# Search for the strain along [001] under uniaxial stress that gives ZrHfC2 (P4/mmm) a target maximum zone-centre phonon frequency without LO shift

For ZrHfC2 (P4/mmm), the strain along [001] under uniaxial stress is varied until the maximum zone-centre phonon frequency without LO shift equals 620 cm⁻¹ within 5 cm⁻¹. All runs use PBEsol in VASP 6.6.1. Runs are restricted to the settings -3.6, -2.4, -1.2 and 0 %.

A first run at 0 % gives 564 cm⁻¹. An extreme setting was used first and produced a result below the target. Only one side of the range is left to search. -1.2 % gave 585 cm⁻¹.

A straight line through the two latest results meets the target at about -3.2 %. The setting -3.6 % is taken as nearest and gives 634 cm⁻¹. The last two runs, joined by a straight line, point to about -2.9 %. At -2.4 %, the nearest available, 608 cm⁻¹ is obtained. The results of -3.6 % and -2.4 %, two neighbouring settings, lie on either side of 620 cm⁻¹. Neither is within the tolerance, so no setting is found. The nearer result is that of -2.4 %, 608 cm⁻¹. Interpolating linearly gives an estimate of about -3.0 %.

A summary of every run is given below, in the order of execution.

```
strain (%)  max. phonon at Γ, no LO shift (cm⁻¹)
0                                            564
-1.2                                         585
-3.6                                         634
-2.4                                         608
```